The aim is to find, among 9 point defects in crystals that contain scandium, one whose defect formation energy comes to 3.185 eV, within 0.300 eV. I ran PET-OMat-S in UPET for one candidate at a time.

For reference, this table shows the outward shift of the neighbours of each candidate from earlier calculations.

\begin{tabular}{lrrr}
\hline
candidate & crystal structure & defect & mean outward shift of neighbours (Å) \\
\hline
Sc2Ni2Sn & P4/mbm & Sn vacancy, cell of 29 atoms & 0.0 \\
Y3Sc5N8 & Pmm2 & N vacancy (site 4 of 6), cell of 31 atoms & 0.1 \\
ScTiN2 & Pmmn & N vacancy (next to 2 Sc and 4 Ti), cell of 31 atoms & 0.1 \\
ScPtSb & half-Heusler & Pt vacancy, cell of 23 atoms & -0.1 \\
YScGaN3 & P3m1 & Y-on-Ga antisite, cell of 24 atoms & 0.1 \\
Sc6AlInN8 & P2/m & Sc vacancy (site 1 of 4), cell of 31 atoms & 0.1 \\
YScAlN3 & Cm & Y vacancy (site 2 of 2), cell of 23 atoms & 0.1 \\
ScAl5N6 & R3 & N vacancy (site 2 of 4), cell of 23 atoms & 0.0 \\
Y2Sc5N7 & R-3m & Sc vacancy (site 3 of 3), cell of 41 atoms & 0.2 \\
\hline
\end{tabular}

In my earlier results for point defects in crystals that contain scandium, those with a larger outward shift of the neighbours mostly also have a higher defect formation energy. I used this to guide the choice, but only within point defects in crystals that contain scandium. For the first candidate, the Sc vacancy in Y2Sc5N7, I obtained 8.964 eV. The value lies above the target, so I went on to the N vacancy in Y3Sc5N8, whose outward shift of the neighbours is smaller (0.1 Å). It gave 3.336 eV. With this result within the tolerance, the search is over after two runs, and this is the crystal I was after.